Screening crystals that contain aluminium for a target minimum direct gap

Target minimum direct gap 4.5 eV, tolerance 0.1 eV, among 8 crystals that contain aluminium. Calculations one candidate at a time, HSE06 in VASP. Before these calculations, each structure was relaxed with PBE. Each candidate's mean atomic mass is already available:

| candidate | structure | mean atomic mass (u) |
|---|---|---|
| AlSbO4 | P3_121 | 35 |
| ScAl2BN4 | P3m1 | 21 |
| GaAl3N4 | P3m1 | 26 |
| ScAlInN3 | P-3m1 | 38 |
| Al3Ga2As5 | I-4m2 | 60 |
| CsAlH4 | I-4m2 | 27 |
| YAl2InN4 | P3m1 | 39 |
| Al2Ga3As3P2 | R3m | 55 |

Among crystals that contain aluminium, those with a higher mean atomic mass have mostly had a smaller minimum direct gap in earlier results. The choice follows this trend.

Run 1: CsAlH4. Result 5.6 eV.

The result is too high. The next candidate is YAl2InN4, with a higher mean atomic mass of 39 u. It gives 2.5 eV.

Linear estimate from the last two results: mean atomic mass about 31 u. Closest remaining candidate AlSbO4 (35 u) gives 4.5 eV.

That matches the target within tolerance. The search ends with this crystal.